This search looked for a crystal among 9 crystals of space group C2/m whose longitudinal speed of sound was 7.536 km/s to within 0.080 km/s. Each candidate was calculated separately with LDA in the unnamed code.

Values of mean atomic mass, available in advance for all candidates, are listed here.

| candidate | mean atomic mass (u) |
|---|---|
| V2Cd2O7 | 40 |
| NaCrO2 | 27 |
| HfCd2SnO6 | 62 |
| GeSnSeS3 | 61 |
| TiTaAl2 | 71 |
| GeSn3Se2S6 | 65 |
| Cu3Au4PdSn4 | 130 |
| Ga3InCu4O8 | 44 |
| HfSnPb2O6 | 81 |

The choice was guided by earlier results for crystals of space group C2/m: in most of them, a higher mean atomic mass came with a lower longitudinal speed of sound.

TiTaAl2 was calculated first and gave 5.729 km/s.

The value was too low. The search moved to a lower mean atomic mass with V2Cd2O7 (40 u), which gave 5.368 km/s.

The result for V2Cd2O7 did not follow the rule of thumb and moved away from the target. Mean atomic mass was evidently not all that mattered, and further candidates were calculated. Since the last result fell short of the target, NaCrO2 was tried next, as its mean atomic mass of 27 u was lower. It gave 7.485 km/s.

This crystal was within the tolerance of the target, and the search ended after three runs.